# Which pressure gives Mg2FeH6 (Fm-3m) the wanted elastic constant C11

The question was at which pressure the elastic constant C11 of Mg2FeH6 (Fm-3m) reached 223 GPa, within 5 GPa. We answered it with PBEsol calculations in VASP. We could run the calculations at 0, 5, 10 and 20 GPa and at no other settings.

First we tried 20 GPa. That gave 269 GPa. The first run had used the setting at one end of the range. Its result was too high. Only settings on one side were left. The next was 10 GPa. It gave 224 GPa. The result was close enough to the target of 223 GPa. The search ended after two runs.